### Crystals of space group P2_1/m screened for a target band gap

Here the question is which of 8 crystals of space group P2_1/m reaches a band gap of 1.1 eV within 0.1 eV, answered by calculating one candidate at a time with LDA (VWN) in FLEUR MaX-R8.1. The geometries used here come from an earlier relaxation with rev-vdW-DF2. For each candidate, the known mean atomic mass is given in the following table.

| candidate | mean atomic mass (u) |
|---|---|
| Ge2TeSe | 87.96 |
| SnPb2O3 | 96.85 |
| GeSnS2 | 63.86 |
| CdSnO2 | 65.78 |
| GeSnTeSe | 99.48 |
| Sn2SeS | 87.11 |
| MoTe2 | 117.05 |
| ZnSnO2 | 54.02 |

The choice of candidates was guided by earlier results for crystals of space group P2_1/m, in which those with a higher mean atomic mass mostly show a smaller band gap. The search opens with CdSnO2, whose band gap comes out at 0.6 eV. Below target. Next is ZnSnO2, chosen for its lower mean atomic mass (54.02 u), with the result 1.1 eV. Because this result lies within the tolerance, this crystal is the one sought, identified after two runs.